**Search among crystals of space group P3m1 for a target minimum direct gap**

The aim was to find which of 9 crystals of space group P3m1 had a minimum direct gap of 1.01 eV, within 0.10 eV. The minimum direct gap was calculated for one candidate at a time with rev-vdW-DF2 in Quantum ESPRESSO. Before these calculations, the structures were relaxed with PBE. The mean atomic mass of each candidate was already known and is listed below.

| candidate | mean atomic mass (u) |
|---|---|
| SiC | 20 |
| LuScO3 | 54 |
| Mg3Se2S | 44 |
| Ga3AlN4 | 37 |
| Mg4TeSeS2 | 46 |
| LuYO3 | 62 |
| Zn5CdO6 | 45 |
| B2PN | 17 |
| LuAlO3 | 50 |

Earlier results for crystals of space group P3m1 showed that those with a higher mean atomic mass mostly had a larger minimum direct gap. This trend guided the choice of candidates. The first calculation, for Ga3AlN4, returned 2.10 eV. Since the value exceeded the target, SiC was chosen for its lower mean atomic mass of 20 u. Its result was 3.13 eV. The rule of thumb failed for SiC, whose result lay further from the target. The mean atomic mass was therefore not the whole story, and the search proceeded. Since the value exceeded the target, B2PN was chosen for its lower mean atomic mass of 17 u. Its result was 0.99 eV. With this result inside the tolerance, the crystal was identified and no further candidates were examined. The search used three runs.